Our aim is a band gap of 0.50 eV for PbO2 (Pbcn), within 0.02 eV, by choosing the thickness of a film with (010) faces. We find the right setting through r2SCAN+rVV10 calculations done with the unnamed code. Keep in mind that runs are possible at 5.9, 8.9, 11.9 and 14.8 Å and at no other settings.

We begin at 14.8 Å, which gives 0.42 eV. Since the first run sat at an extreme setting and gave too low a value, only one direction is left to search. The next run used 8.9 Å. It gave 0.60 eV. The target lies between the results at 8.9 Å and 14.8 Å, so we try 11.9 Å, which lies between them. It gives 0.50 eV. That lies close enough to the target of 0.50 eV, and the search is complete after three runs.